For Sr3Mo2O9 (R-3c), the pressure is sought at which the volume per atom equals 12.26 Å³ within a tolerance of 0.03 Å³. The calculations use LDA in VASP. At settings other than 0, 1.5, 3 and 6 GPa, no runs could be done.

A first run is made at 6 GPa. It gives 11.83 Å³. The current result is too low, and pressure lowers the volume per atom. This fixes the side on which the next setting is chosen. At 3 GPa the calculation gives 12.12 Å³. A straight line through the last two runs reaches the target at about 1.6 GPa. The nearest available setting is 1.5 GPa, which gives 12.28 Å³. The deviation from the target is now within the tolerance, and the search is concluded.